Picking out one of the crystals that contain germanium by its minimum direct gap

Which of these 14 crystals that contain germanium has a minimum direct gap of 3.7 eV, within 0.1 eV? I calculated the minimum direct gap one candidate at a time with RPBE in GPAW 26.7.0. Here is the mean nearest-neighbour distance for each candidate, taken from earlier calculations.

```
candidate,structure,mean nearest-neighbour distance (Å)
SiGeO4,F-43m,1.6536
Si5Ge,P3m1,2.3915
Si2GeSnO8,Cmm2,1.8421
In2Ge2O7,Fd-3m,1.9896
HfSi2GeO8,Cmm2,1.8482
Si6GeSn,R3m,2.4407
Si4GeSn,P3m1,2.4248
SiGe,P-3m1,2.4321
Si3Ge,P3m1,2.4083
Si3Ge,Fmm2,2.3990
SiGe,R-3m,2.4368
TiGeO4,Cmmm,1.9407
TiGeO3,cubic perovskite,2.1180
GeSnO4,Cmmm,1.9671
```

Guide for the choice: in earlier results for crystals that contain germanium, those with a larger mean nearest-neighbour distance mostly have a smaller minimum direct gap.

I started with Si3Ge (P3m1), which gives a minimum direct gap of 0.5 eV.

The result is below the target, so the next candidate should have a smaller mean nearest-neighbour distance. SiGeO4 has 1.6536 Å and comes out at 3.7 eV.

This crystal fits the target of 3.7 eV. The search ends here.